The question was which of 11 crystals of space group P3m1 has a longitudinal speed of sound of 8.130 km/s, within 0.200 km/s. The longitudinal speed of sound had to be calculated with PBEsol in GPAW for one candidate at a time. The table below lists the volume per atom of each candidate, as known from earlier calculations.

```
candidate   volume per atom (Å³)
VMo2SiC4                    11.7
Ag2PbAsI                    26.7
CsRbSnF6                    18.0
SiGe                        21.4
CdHg2Te2Se                  32.5
Si2Ge3Sn                    23.7
ZnCd2Se3                    26.1
TaSi3C4                     11.3
Zn2HgTe3                    29.9
Cd2HgTe2S                   30.9
Zn2HgTeS2                   23.8
```

Earlier results for crystals of space group P3m1 show that those with a larger volume per atom mostly have a lower longitudinal speed of sound. I used this to guide the choice of candidates.

The first candidate was Zn2HgTe3, for which the longitudinal speed of sound came out as 3.340 km/s. Since this falls short of the target, I turned to a crystal with a smaller volume per atom, namely VMo2SiC4 (11.7 Å³), and obtained 7.161 km/s. That is too low, so I took a crystal with a smaller volume per atom next: TaSi3C4, with a volume per atom of 11.3 Å³. It gave 8.031 km/s. This crystal is therefore the one sought, found after three runs.